This search goes through 15 crystals that contain molybdenum until one reaches a density of 7.7 g/cm³ within 0.3 g/cm³. Calculations use PET-OMat-S in UPET 0.3.1, one candidate at a time.

The table below lists the known mean atomic mass for every candidate.

```json
[
  {"candidate": "HfTiMo2Si4", "structure": "Pmm2", "mean atomic mass (u)": 66},
  {"candidate": "Ta2MoSi5Ge", "structure": "Cm", "mean atomic mass (u)": 75},
  {"candidate": "Ti3Cu5Mo2", "structure": "P3m1", "mean atomic mass (u)": 65},
  {"candidate": "Ni4WMo", "structure": "C2/m", "mean atomic mass (u)": 86},
  {"candidate": "Mn3PtIrMo3", "structure": "Pm", "mean atomic mass (u)": 105},
  {"candidate": "WMoO6", "structure": "P-1", "mean atomic mass (u)": 47},
  {"candidate": "VCo4Mo3Si4", "structure": "P-43m", "mean atomic mass (u)": 57},
  {"candidate": "TaMoN2", "structure": "P-3m1", "mean atomic mass (u)": 76},
  {"candidate": "Ta2Mo2AsP3", "structure": "Cm", "mean atomic mass (u)": 90},
  {"candidate": "VMoSi2", "structure": "Cmmm", "mean atomic mass (u)": 51},
  {"candidate": "CrMoSi2", "structure": "P2_1", "mean atomic mass (u)": 51},
  {"candidate": "IrRuWMo", "structure": "Pmmm", "mean atomic mass (u)": 143},
  {"candidate": "WMoSi2Ge2", "structure": "Cm", "mean atomic mass (u)": 80},
  {"candidate": "NbMo", "structure": "Cmmm", "mean atomic mass (u)": 94},
  {"candidate": "NiMoP2", "structure": "P6_3/mmc", "mean atomic mass (u)": 54}
]
```

Among crystals that contain molybdenum, a higher mean atomic mass has mostly gone with a higher density in earlier results. The search uses this to pick candidates.

We start with NiMoP2. Its density comes out as 6.6 g/cm³.

The value falls short. Ti3Cu5Mo2, with a higher mean atomic mass of 65 u, is tried next and gives 7.6 g/cm³.

This is the crystal the search was looking for.